This section looks for the biaxial strain in the (10-10) plane at which the density of SiC (P3m1) is 3.25 g/cm³, within 0.01 g/cm³. All runs use PET-OMat-S+D3(BJ) in UPET 0.3.1. Calculations can be carried out only at the following settings: -1, 0, +1 and +2 %.

At -1 %, the first run gives 3.30 g/cm³.

At this stage the value is too high. Given that stretching a crystal usually lowers its density, 0 % is the setting to try next, and it gives 3.24 g/cm³. The search is complete, since this value is within the tolerance.